The question is which biaxial strain in the (100) plane gives CsPbBr2Cl (P4/mmm) a density of 4.625 g/cm³, within 0.010 g/cm³. It is answered by calculations with PBEsol, carried out in VASP. Calculations are available only at the following settings: -1.6, -0.8, 0, +0.8 and +1.6 %.

The search begins at 0 %, which gives 4.565 g/cm³.

It is known that stretching a crystal usually lowers its density. With the current value too low, the next run therefore uses −1.6 % and returns 4.695 g/cm³.

A straight line through the last two runs reaches the target at about −0.74 %. The nearest available setting is −0.8 %, which gives 4.629 g/cm³.

As this falls within the tolerance, the search is complete.

All of the runs mentioned so far are collected below, in the sequence in which they were made.

```
strain (%),density (g/cm³)
0,4.565
-1.6,4.695
-0.8,4.629
```